**Screening of crystals of space group I-42m for a target band gap**

I wanted to find out which of 9 crystals of space group I-42m had a band gap of 2.801 eV, within 0.100 eV. The candidates were calculated one at a time with PBE+D3(BJ) in GPAW 26.7.0. The crystal structures used here had been relaxed beforehand with PBE. The known mean atomic mass of the candidates is listed in the next table.

```json
[
  {"candidate": "CdCu2SnS4", "mean atomic mass (u)": 61},
  {"candidate": "SrSn2PbO6", "mean atomic mass (u)": 63},
  {"candidate": "LaLuAl2O6", "mean atomic mass (u)": 46},
  {"candidate": "CdCu2SnTe4", "mean atomic mass (u)": 109},
  {"candidate": "In2CdSe4", "mean atomic mass (u)": 94},
  {"candidate": "Li3PS4", "mean atomic mass (u)": 23},
  {"candidate": "Na2InAgH4O4", "mean atomic mass (u)": 28},
  {"candidate": "Al2GaBN4", "mean atomic mass (u)": 24},
  {"candidate": "CdCu2SnSe4", "mean atomic mass (u)": 84}
]
```

Earlier results showed a trend for crystals of space group I-42m: those with a higher mean atomic mass mostly had a smaller band gap. This guided which candidate was tried.

First, In2CdSe4 was calculated, giving a band gap of 0.751 eV.

This was too low, so a crystal with a lower mean atomic mass was chosen next: CdCu2SnS4, whose mean atomic mass was 61 u. It gave 0.000 eV.

The result for CdCu2SnS4 did not follow the rule of thumb and moved away from the target. Other factors besides the mean atomic mass must have played a part, and the search went on. To bring the value up, a candidate with a lower mean atomic mass was needed. The choice was Li3PS4, at 23 u, and its result was 2.789 eV.

The result was within the tolerance, so this crystal was the one looked for.